**A numerical search through crystals that contain arsenic for a wanted minimum direct gap**

The question is which of 10 crystals that contain arsenic has a minimum direct gap of 1.84 eV, within 0.10 eV. I calculate the minimum direct gap for one candidate at a time with MS2 in VASP. For each candidate the volume per atom is available from earlier calculations and is listed here.

| candidate | structure | volume per atom (Å³) |
|---|---|---|
| AlGaBiAs | I2_12_12_1 | 26.76 |
| AlGaSbAs | P3m1 | 25.59 |
| Al3InAsP3 | Pmm2 | 22.23 |
| KAs4BrO6 | P6/mmm | 18.24 |
| SrAs2O6 | P-31m | 12.64 |
| GaBAs2 | P-4m2 | 17.77 |
| Sn3As4 | P-43m | 27.28 |
| CaAs2C | R-3m | 30.21 |
| KAs4IO6 | P6/mmm | 18.79 |
| KAs4ClO6 | P6/mmm | 18.01 |

I guide the choice by a trend seen in earlier results for crystals that contain arsenic: those with a larger volume per atom mostly have a smaller minimum direct gap.

1. I begin with SrAs2O6 and obtain a minimum direct gap of 4.21 eV.
2. The last value is too high. I continue with Al3InAsP3, whose volume per atom of 22.23 Å³ is larger, and get 1.87 eV.

The result is close enough to 1.84 eV, so this crystal is my answer.